# A screen of crystals that contain gallium by band gap

Among 10 crystals that contain gallium, we look for one with a band gap of 1.03 eV, within 0.07 eV, calculating each candidate separately with HSE06@PBE in GPAW 26.7.0. Structural relaxation was done beforehand, with PBEsol. Each candidate is listed here with its mean atomic mass, which needs no new calculation.

```
candidate   structure  mean atomic mass (u)
ZnGa2Se2S2         C2                  61.0
AlGaAu6F12       R-3m                  75.3
Y3Al2GaN6        P3m1                  39.5
Ga8AsP7            R3                  53.1
AlGa5As6           Pm                  68.8
Al2GaInSb4         Pm                  90.7
GaAgTeSe           Cc                  96.0
GaIn2P3            Cm                  65.4
Al2Ga3InN6       P3m1                  38.5
Ga5InSb3P3         Pm                  76.8
```

For crystals that contain gallium, earlier results suggest that the mean atomic mass and the band gap tend to move in opposite directions. Candidates with a higher mean atomic mass are therefore expected to have a smaller band gap.

We start with Al2Ga3InN6, which gives 2.20 eV. Since the value is too high, we turn to AlGa5As6, with a higher mean atomic mass of 68.8 u. The result is 1.42 eV. A linear estimate from the last two results places the target near a mean atomic mass of 83.9 u. The closest remaining candidate is Al2GaInSb4 (90.7 u), which yields 0.83 eV. A linear estimate based on the last two results points to a mean atomic mass of about 83.3 u, and Ga5InSb3P3, the nearest remaining candidate at 76.8 u, yields 0.84 eV. Too low. A lower mean atomic mass should help, so AlGaAu6F12 (75.3 u) comes next and yields 1.06 eV. With this result, the search has found its crystal after five runs.